The question here is which of 10 films that contain zinc has an electron affinity of 2.579 eV to within 0.060 eV. We calculate the electron affinity candidate by candidate with PBE0@PBE, using GPAW 26.7.0. All structures were taken from an earlier relaxation with LDA. We start from the band gap values of the candidates, which earlier calculations have already provided.

| candidate | crystal structure | film | band gap (eV) |
|---|---|---|---|
| MgZn2S3(010) | Cc | 17.2 Å | 4.65 |
| ZnCd2Te2S(010) | Imm2 | 8.6 Å | 2.53 |
| MgZn2TeS2(010) | – | 12 Å, Te at the surface | 2.78 |
| MgZn2SeS2(010) | – | 12 Å, Se at the surface | 4.06 |
| Zn2CdTe3(11-20) | P3m1 | 4.3 Å | 3.78 |
| ZnCdHgS3(010) | Imm2 | 5.9 Å | 3.12 |
| ZnCd2Te2Se(010) | Imm2 | 8.7 Å | 2.69 |
| ZnO(100) | P4_2/mnm | 11.1 Å | 3.55 |
| ZnGeAs2(110) | I-42d | 7.9 Å | 1.59 |
| Mg2ZnCdO4(11-20) | P3m1 | 6.6 Å | 4.05 |

In earlier results for films that contain zinc, candidates with a larger band gap mostly had a smaller electron affinity, so we let the band gap steer the search. The search starts with ZnCdHgS3(010), which gives 3.516 eV. To bring the result down, we pick a crystal with a larger band gap, namely MgZn2SeS2(010) (4.06 eV), and obtain 2.647 eV. Being above the target, this calls for a candidate with a larger band gap. MgZn2S3(010), at 4.65 eV, gives 2.582 eV. That result lies within the tolerance, which makes this crystal the one sought. The search took three runs in total.